### Finding the strain along [1-100] under uniaxial stress that gives GaSe (R3m) a chosen minimum direct gap

For GaSe (R3m), we need the strain along [1-100] under uniaxial stress at which its minimum direct gap comes to 1.640 eV within 0.020 eV. We find it with r2SCAN+D3(BJ) runs in the unnamed code. The available settings are -2, -1, 0, +1 and +2 %, and runs are limited to these.

First, at 0 %: 1.464 eV. This lies below the target. A second run at −2 % sets the direction and gives 1.645 eV. That is close enough to the target of 1.640 eV, and the search stops here.